**The maximum zone-centre phonon frequency without LO shift of crystals that contain silver and a search for a target value**

The question here is which of 10 crystals that contain silver has a maximum zone-centre phonon frequency without LO shift of 448.54 cm⁻¹, within 10.00 cm⁻¹. The maximum zone-centre phonon frequency without LO shift is calculated one candidate at a time with PBE in VASP 6.6.1.

Earlier calculations give the volume per atom for every candidate, as shown in the following table.

```
candidate          volume per atom (Å³)
Al2CuAg2 (Immm)                   15.90
AlAg (WC type)                    16.90
AlNiAgPt (P4mm)                   14.45
Ag3Mo (Fm-3m)                     17.26
Al5AgS8 (F-43m)                   18.83
AgW3 (P2/m)                       16.45
Cd2AgRh (Heusler)                 17.93
Ag2PdO2 (Immm)                    14.22
TaNbAg2O6 (R3)                    12.52
LaMgAg2 (Heusler)                 23.96
```

For crystals that contain silver, previous calculations suggest that a larger volume per atom usually goes together with a smaller value of the maximum zone-centre phonon frequency without LO shift. The search made use of this trend.

The search starts with LaMgAg2, which gives 165.62 cm⁻¹. The result lies below the target, so Cd2AgRh is tried next, as its volume per atom is smaller (17.93 Å³). It gives 153.99 cm⁻¹. Against the rule of thumb, Cd2AgRh gives a value further from the target. So the volume per atom is only a rough guide, and more candidates are tried. Since the result is below the target, a crystal with a smaller volume per atom is chosen next. This is Ag2PdO2, whose volume per atom is 14.22 Å³, and it gives 449.56 cm⁻¹. The result is within the tolerance, which means this crystal is the answer, found after three runs.